Finding the biaxial strain in the (0001) plane that gives SiSn (wurtzite) a target mean nearest-neighbour distance

We determine the biaxial strain in the (0001) plane at which SiSn (wurtzite) has a mean nearest-neighbour distance of 2.6106 Å. The tolerance is 0.0010 Å. Calculations use PET-OMAD-S as implemented in UPET 0.3.1. Calculations are available only at 0, +1, +2 and +3 %.

The first run, at 0 %, gives 2.5910 Å.

The result to date is too low. The next step follows from the fact that stretching a crystal usually moves its atoms apart. Setting +2 % gives 2.6101 Å.

This agrees with the target within the tolerance, and the search ends.